## Matching a wanted minimum direct gap within crystals that contain arsenic

The minimum direct gap should be 3.24 eV, within 0.20 eV. Candidates: 15 crystals that contain arsenic, calculated in turn with PW91 in GPAW 26.7.0. All geometries come from a prior relaxation with PBEsol. Known mean atomic mass of each candidate:

| candidate | mean atomic mass (u) |
|---|---|
| Y2AsPO8 (I-4m2) | 34.31 |
| AlGaSbAs (Pmm2) | 73.35 |
| Ga2AsP (R3m) | 61.34 |
| Al4Ga4As5P3 (Pm) | 53.40 |
| Al5InAs6 (Cm) | 58.27 |
| Ga4SbAsP2 (Pmm2) | 67.19 |
| Li2NbAsO6 (R3) | 27.77 |
| Ga3AsP2 (P3m1) | 57.67 |
| AlAsO4 (P3_221) | 27.65 |
| NbAsO4 (Cmmm) | 38.64 |
| Li2TaAsO6 (R-3) | 36.57 |
| AlGa2In2As5 (Cm) | 77.07 |
| Mg4CdHgAs4 (Pm) | 70.99 |
| Na4Mn4As3P (P4mm) | 47.29 |
| NaSrAs (P-62m) | 61.84 |

The choice of candidates follows a trend seen earlier for crystals that contain arsenic. Those with a higher mean atomic mass mostly have a smaller minimum direct gap.

Run 1, AlGaSbAs: 0.33 eV. Below target. Next is NbAsO4, with a lower mean atomic mass of 38.64 u: 0.61 eV. Too low. AlAsO4, whose mean atomic mass is 27.65 u, is lower in mean atomic mass and gives 4.16 eV. Drawing a straight line through the last two results gives about 30.50 u for the mean atomic mass. Of those left, Li2NbAsO6 (27.77 u) is nearest: 3.08 eV. This crystal meets the target within the tolerance. The search stops here.